The question considered here is at which biaxial strain in the (001) plane the mean nearest-neighbour distance of NbC (rock salt) reaches 2.266 Å, to within 0.002 Å. It is answered by calculations with MEAM in LAMMPS 22 Jul 2025. Only the settings 0, +0.75, +1.5 and +2.25 % are accessible to calculation.

A first calculation at 0 % yields 2.280 Å.

The first run used a setting at one end of the available range, and its result was too high. Only settings on one side therefore remain, and the next run uses +0.75 %, which gives 2.266 Å. This value lies within the tolerance, so no further runs are needed.